Among 10 crystals that contain tin, we seek one whose volume per atom is 14.92 Å³ within 0.60 Å³, calculating candidates one by one with SevenNet-l3i5 in SevenNet.

The mean atomic mass of each candidate is already known and listed below.

```
candidate           mean atomic mass (u)
HgSnPb4Te6 (P-3m1)                 159.5
ZrSn2Pb3O9 (Amm2)                   72.9
BaZrNbSnO6 (F-43m)                  53.6
Hf3SnO8 (Cmmm)                      65.2
Si2Ge2SnC (P3m1)                    55.4
MgSnAs2 (P3m1)                      73.2
Ni2AuSn (P-6m2)                    108.3
TiPd2Sn (Heusler)                   94.9
W3GeSn2O15 (Cm)                     52.5
BaSr3Sn4O12 (Pmm2)                  53.4
```

Within crystals that contain tin, those with a higher mean atomic mass have mostly shown a larger volume per atom in earlier results, and the selection follows this rule.

Calculation starts with Hf3SnO8, whose volume per atom comes out at 11.04 Å³. A value that is too low calls for a higher mean atomic mass, so MgSnAs2, whose mean atomic mass is 73.2 u, is calculated next, giving 28.46 Å³. A straight line through the last two results puts the target at a mean atomic mass of about 67.0 u. Of the remaining candidates, ZrSn2Pb3O9 comes nearest with 72.9 u and gives 14.68 Å³. This is the crystal sought, and the search ends.